The band gap across crystals with the rock-salt structure and the search for a target value

Among 14 crystals with the rock-salt structure, we look for a band gap of 4.0 eV, allowing a tolerance of 0.2 eV. The band gap is computed with PBE0 in VASP 6.6.1, one candidate at a time.

The table below lists the known mean atomic mass of every candidate.

```
candidate  mean atomic mass (u)
KBr                          60
NaI                          75
BaTe                        132
SnO                          67
CaSe                         60
RbCl                         60
MoSe                         87
AlCl                         31
CaS                          36
LiF                          13
RbBr                         83
SrTe                        108
EuS                          92
KCl                          37
```

Among crystals with the rock-salt structure, a higher mean atomic mass has mostly gone together with a smaller band gap in earlier results, and the choice of candidates is guided by this.

The first candidate is CaSe, with a band gap of 3.7 eV. The result lies below the target. Moving to a lower mean atomic mass, we calculate CaS (mean atomic mass 36 u) and find 4.1 eV. This crystal matches the target of 4.0 eV within the tolerance and is the one that was looked for.